Tuning the mean nearest-neighbour distance of Si7C5 (P3m1) by varying the pressure

The task is to find the pressure at which Si7C5 (P3m1) has a mean nearest-neighbour distance of 1.830 Å, within 0.001 Å. For this, calculations are made with PET-OMAD-S in UPET 0.3.1. The choice of settings is limited, since a run can be set up only at 0, 1.5, 3, 4.5 and 6 GPa.

The search is started at 0 GPa, where 1.850 Å is obtained. The result obtained so far is too high. This can be corrected by using the fact that pressure usually brings the atoms closer together. On that basis 3 GPa is chosen, giving 1.840 Å.

A linear estimate from the last two runs puts the target at about 6.0 GPa. Since the nearest setting that can be used is 6 GPa, the next run is made there. It gives 1.830 Å. The target is therefore met within the tolerance, and the search ends here after three runs.